Screening crystals of four elements for a chosen band gap

Among 12 crystals of four elements, one with a band gap of 2.4 eV is sought. The tolerance is 0.1 eV. Candidates are calculated one after another with HSE06 in VASP 6.6.1. Before these calculations, all structures were relaxed with r2SCAN. The following table gives the mean atomic mass of each candidate, known beforehand.

| candidate | mean atomic mass (u) |
|---|---|
| ZrHf2TiO2 (C2/m) | 88.01 |
| BeCu2SnSe4 (Aem2) | 71.34 |
| ScZnAlO4 (Imma) | 28.76 |
| ScGaIn2N4 (Cm) | 50.04 |
| MgZnCd2Se4 (Amm2) | 78.80 |
| Ba4TiSn3S12 (I4mm) | 66.90 |
| Sc2GaInN4 (Cmmm) | 41.31 |
| Zn3Be2TeS4 (R3m) | 47.00 |
| MgZnCdO3 (P2_1/m) | 41.68 |
| SrCaSn2O6 (P4/mmm) | 46.11 |
| Ga4BSb2As3 (R3m) | 75.80 |
| ScTaSn2O6 (P4/mmm) | 55.93 |

Among crystals of four elements, a higher mean atomic mass mostly goes with a smaller band gap. The search uses this to pick candidates.

The first run is for ScGaIn2N4. It gives 2.1 eV.

Too low a value calls for a lower mean atomic mass. The next candidate is Zn3Be2TeS4, at 47.00 u. The result is 2.4 eV.

The tolerance is met. The search ends after two runs.